Among 11 crystals that contain tantalum, one with an elastic constant C11 of 139 GPa, within 3 GPa, is sought. Calculations use PBE+D3(BJ) in VASP, one candidate per run. Candidate formation energies from earlier calculations are tabulated below.

| candidate | structure | formation energy (eV/atom) |
|---|---|---|
| TiTaSe4 | P-6m2 | -0.8950 |
| TaS2 | CdI2 type | -1.1529 |
| TaMoS4 | P-6m2 | -1.0709 |
| TaSe2 | P6_3/mmc | -0.8004 |
| TaSeS | P6_3mc | -0.9901 |
| HfTaSe4 | P-6m2 | -0.9596 |
| TaSe2 | CdI2 type | -0.7899 |
| TaWS4 | P-6m2 | -1.0422 |
| TaPbPCl | P3m1 | -0.5885 |
| TaNbW2Se8 | P-6m2 | -0.6791 |
| TaS2 | R3m | -1.1678 |

Among crystals that contain tantalum, formation energy and elastic constant C11 mostly move in opposite directions in earlier results: a higher formation energy goes with a lower elastic constant C11. The search uses this.

The first candidate is TaS2 (R3m), with an elastic constant C11 of 206 GPa. To bring the value down, a crystal with a higher formation energy is taken: TaSe2 (CdI2 type), at -0.7899 eV/atom. Its result is 149 GPa. Joining the last two results by a straight line gives a formation energy of roughly -0.7236 eV/atom for the target. The closest candidate left is TaNbW2Se8, with -0.6791 eV/atom. It gives 174 GPa. Contrary to expectation, the result for TaNbW2Se8 moved away from the target. This shows that the formation energy does not account for everything. The search continues from here. To bring the value down, a crystal with a higher formation energy is taken: TaPbPCl, at -0.5885 eV/atom. Its result is 140 GPa. This is the crystal sought, and the search ends.